# Finding a target density among crystals that contain oxygen

Which of 12 crystals that contain oxygen has a density of 7.725 g/cm³, within 0.100 g/cm³? The density is calculated with LDA in SIESTA, one candidate at a time. The mean atomic mass of each candidate is already known and is listed below.

<table>
<tr><th>candidate</th><th>mean atomic mass (u)</th></tr>
<tr><td>ZrHfPb2O6 (P4/mmm)</td><td>78.01</td></tr>
<tr><td>ZnCdSiO4 (Imma)</td><td>38.55</td></tr>
<tr><td>Zr2HfTiO8 (Pmm2)</td><td>44.73</td></tr>
<tr><td>ScTaPb2O6 (P4/mmm)</td><td>73.63</td></tr>
<tr><td>PbZrO3 (P4mm)</td><td>69.28</td></tr>
<tr><td>MgZn2CdSn2O8 (C2/m)</td><td>45.21</td></tr>
<tr><td>ZrHfNb2O8 (I-4)</td><td>48.63</td></tr>
<tr><td>Ba2TaRuO6 (Fm-3m)</td><td>65.27</td></tr>
<tr><td>SrCaSn2O6 (P4/mmm)</td><td>46.11</td></tr>
<tr><td>GaInO2 (P4mm)</td><td>54.14</td></tr>
<tr><td>MgGeO3 (Pnma)</td><td>28.99</td></tr>
<tr><td>ZrHfO4 (P2_1/m)</td><td>55.62</td></tr>
</table>

To choose among the candidates, we use what earlier results show for crystals that contain oxygen: a higher mean atomic mass mostly comes with a higher density. We start with ZnCdSiO4. Its density comes out as 6.023 g/cm³. Below the target. Next is ZrHfO4, with a mean atomic mass of 55.62 u, which is higher. The calculation gives 8.611 g/cm³. Through the last two results a straight line suggests a mean atomic mass near 49.78 u. ZrHfNb2O8, at 48.63 u, is the nearest of the remaining candidates and gives 7.783 g/cm³. This crystal is the one that was looked for, so the search stops here.